**The pressure at which BiPO4 (Cmcm) reaches a target band gap**

At which pressure does the band gap of BiPO4 (Cmcm) come to 3.962 eV, within 0.007 eV? We determine this with PW91 in Quantum ESPRESSO. We use crystal structures that were relaxed beforehand with PBEsol. The available settings are 0, 3, 6 and 12 GPa, and no others.

We start at 3 GPa and obtain 3.912 eV. The value is too low. With only one run we cannot tell the direction, so we try 6 GPa as well and obtain 3.959 eV. With this value inside the tolerance, no further run is needed.